## Adjustment of biaxial strain in the (001) plane to reach a set density for AgPt2IrMo4 (Pmm2)

The aim was to find the biaxial strain in the (001) plane at which the density of AgPt2IrMo4 (Pmm2) reached 14.19 g/cm³, within 0.02 g/cm³. This was determined by calculations with MACE-MPA-0 in MACE 0.3.16. Only the settings -0.75, 0, +0.75 and +1.5 % were open to calculation.

The search began at 0 %, where the calculation gave 14.46 g/cm³. It was known that stretching a crystal usually lowers its density. As the value was too high, +0.75 % was chosen next, and it gave 14.33 g/cm³.

From the last two runs, a linear estimate placed the target at roughly +1.56 %. The nearest setting available was +1.5 %, which gave 14.19 g/cm³. This met the tolerance, and the search stopped after three runs.